Which crystal has a band gap of 0.254 eV, within 0.040 eV? There are 13 crystals of space group R3m to choose from. We calculate the band gap for one at a time, with LDA in SIESTA 5.4.2. The structures used here come from an earlier relaxation with PBE.

For every candidate we already know the mean atomic mass. The table gives it.

| candidate | mean atomic mass (u) |
|---|---|
| Ga5As2P3 | 59.14 |
| KNbO3 | 36.00 |
| SnPbSeS | 109.24 |
| SnPbTeSe | 133.12 |
| HfSeS | 96.51 |
| AlGa3InN5 | 42.10 |
| Ga4InSb5 | 100.25 |
| Ga4InP5 | 54.86 |
| NbInGeC | 73.09 |
| CrAgTe2 | 103.77 |
| AlGa3InAs5 | 72.56 |
| Ga4InAs5 | 76.83 |
| Y2Sc2InN5 | 45.26 |

Earlier results for crystals of space group R3m show that those with a higher mean atomic mass mostly have a smaller band gap. We use this to choose the next candidate.

1. The search begins with KNbO3, which gives 2.302 eV.
2. This is too high. So we pick a crystal with a higher mean atomic mass: SnPbTeSe, with 133.12 u. It gives 0.252 eV.

The search ends here, since this crystal is the one we looked for.